Here's the question. At what biaxial strain in its plane does the maximum zone-centre phonon frequency without LO shift of BN (single layer) reach 1205.6 cm⁻¹, within 7.0 cm⁻¹? We answer it with GFN1-xTB calculations in tblite. Runs are possible at 0, +0.8, +1.6 and +2.4 %. That's the full list.

We start at +2.4 %. That gives 1116.6 cm⁻¹.

Too low at the extreme setting. So we can drop that end and look only the other way. +0.8 % is next. The result is 1206.7 cm⁻¹. This one is within the tolerance. So we are finished. It took two runs.